Here the search runs over 12 point defects in crystals that contain aluminium: the aim is a change in volume per atom of -0.46 %, within 0.10 %, and each candidate is calculated on its own with GFN1-xTB in tblite. Previous calculations supply the distance to the site's neighbours of all the candidates, gathered in the table below.

| candidate | crystal structure | defect | mean distance to neighbours (Å) |
|---|---|---|---|
| Al8As5P3 | Cm | C-doped, cell of 32 atoms | 2.0801 |
| AlGa4As2P3 | Imm2 | 25% Ge | 2.5433 |
| Al7GaAs8 | P-4m2 | Pb-doped, cell of 32 atoms | 2.8040 |
| Al3Ga3As4P2 | P3m1 | 16.7% Si | 2.3587 |
| AlGaIn2P4 | P3m1 | Si-doped, cell of 32 atoms | 2.3209 |
| AlAs | wurtzite | Si-doped, cell of 48 atoms | 2.3676 |
| Al2Ga3SbAs4 | R3m | P-doped, cell of 30 atoms | 2.4280 |
| Al2AsP | R3m | Se-doped, cell of 28 atoms | 2.4950 |
| Al2Ga2InAs5 | R3m | 25% Si | 2.3709 |
| Al2GaAsP2 | I-4m2 | 25% Pb | 2.7843 |
| Al3Ga3SbAs5 | P3m1 | 16.7% Ge | 2.4863 |
| Al2GaP3 | Imm2 | Sn-doped, −2% biaxial strain in the (100) plane, cell of 30 atoms | 2.5938 |

The choice is guided by what earlier results show for point defects in crystals that contain aluminium: those with a larger distance to the site's neighbours mostly also have a larger change in volume per atom.

We start with Al2Ga2InAs5 with 25% Si, which gives -0.75 %. Too low, so we turn to a larger distance to the site's neighbours, choosing Al3Ga3SbAs5 with 16.7% Ge (2.4863 Å), which gives 0.98 %. That is too high, so the next candidate should have a smaller distance to the site's neighbours: P-doped Al2Ga3SbAs4, with 2.4280 Å. It gives -0.51 %. That settles it: this is the crystal that meets the target of -0.46 %.